# Results of the ionisation energy search over films with (010) faces that contain sulfur

To find which of 15 films with (010) faces that contain sulfur reaches an ionisation energy of 5.19 eV (within 0.09 eV), I calculated candidates one after the other using PBEsol in VASP 6.6.1. From calculations done before, the mean nearest-neighbour distance of each candidate is as follows:

```
candidate        crystal structure    film  mean nearest-neighbour distance (Å)
GeSnS2(010)                     Cm   3.9 Å                               2.4885
MgPbS2(010)                   Pmmn  14.2 Å                               2.6515
Cs2RbKS6(010)                   Cm  11.4 Å                               2.5416
Al3GaS6(010)                    Cm   3.6 Å                               2.2102
Mg2Zn2Te3S(010)                 Cm   8.5 Å                               2.4787
La2FeS2O2(010)                C2/m   3.9 Å                               2.1208
MgCd3Se2S2(010)                 Cm   4.2 Å                               2.4530
MgCd2S3(010)                  Imm2   6.1 Å                               2.4466
Zn2SO(010)                      Cm  15.6 Å                               2.0353
Pb4Te2SeS(010)                C2/m   8.8 Å                               2.8581
Hg4TeSeS2(010)                  Cm   8.6 Å                               2.5399
Zn3Hg2SeS4(010)               Imm2   4.0 Å                               2.3057
NaBiS2(010)                   Fdd2  11.6 Å                               2.6835
BaSnS2(010)                 P2_1/c  18.0 Å                               2.6875
SnS(010)                      Pnma   4.0 Å                               2.5533
```

Earlier results for films with (010) faces that contain sulfur show that those with a larger mean nearest-neighbour distance mostly have a lower ionisation energy, so I used that to guide the choice. Mg2Zn2Te3S(010) came first and gave 5.65 eV. Too high, so I picked SnS(010), whose mean nearest-neighbour distance of 2.5533 Å is larger. Its result was 5.16 eV. That matches the target of 5.19 eV, so the search among the crystals ended here after two runs.